Finding the strain along [001] under uniaxial stress that gives SnPbTeSe (P4/mmm) a target density

We determine, through calculations with LDA in GPAW, the strain along [001] under uniaxial stress at which the density of SnPbTeSe (P4/mmm) equals 7.846 g/cm³ within 0.020 g/cm³. Because the runs could be performed only at -3, -1.5, 0, +1.5 and +3 %, the search for the wanted value is restricted to these settings.

Starting at 0 %, the calculation returns 7.641 g/cm³. The value so far was too low. Because stretching a crystal usually lowers its density, the next run used -3 %, which gave 7.856 g/cm³. This meets the target of 7.846 g/cm³ within the tolerance, and the search stops. By interpolation between the runs, the setting for exactly 7.846 g/cm³ is about -2.86 %.